Which of 13 crystals of four elements has a transverse speed of sound of 2.06 km/s, within 0.06 km/s? Candidates are calculated one at a time with PBE using VASP. Previously calculated values of the mean nearest-neighbour distance are shown below. Each row is one candidate.

| candidate | mean nearest-neighbour distance (Å) |
|---|---|
| YScIn2N4 (C2/m) | 2.3160 |
| Ca2WSeO8 (I-4) | 1.8626 |
| Ir2RuWO8 (Cmmm) | 1.9640 |
| SrNbAsO6 (P312) | 1.9657 |
| Ba2HfPbO6 (Fm-3m) | 2.2741 |
| Ba3SrCl4F4 (I4mm) | 2.7900 |
| Ge2Sn2Te3Se (Cm) | 2.8525 |
| Zn5CdSeS5 (P3m1) | 2.3813 |
| Zr4Co4Bi3Sb (P-43m) | 2.6683 |
| HfSiN2O (P2_1) | 1.7508 |
| Ba2ZrSnO6 (P4/mmm) | 2.2745 |
| NaLi2AgS2 (P-4m2) | 2.6328 |
| Na6SbPS8 (P-4) | 2.4797 |

Earlier results for crystals of four elements show a trend. Those with a larger mean nearest-neighbour distance mostly have a lower transverse speed of sound. This trend guides the choice of candidates.

1. First, Ba2HfPbO6 is calculated. It gives 3.07 km/s.
2. The result is above the target. The next candidate should have a larger mean nearest-neighbour distance. That is Ge2Sn2Te3Se, at 2.8525 Å, which gives 1.76 km/s.
3. By a straight line through the last two results, the target lies near a mean nearest-neighbour distance of 2.7200 Å. The next candidate is Zr4Co4Bi3Sb, with 2.6683 Å. It gives 2.65 km/s.
4. A straight line through the last two results puts the target at a mean nearest-neighbour distance of about 2.7904 Å. Of the crystals left, Ba3SrCl4F4 comes nearest, with 2.7900 Å. It gives 2.06 km/s.

This crystal reaches 2.06 km/s within the tolerance. The search stops here.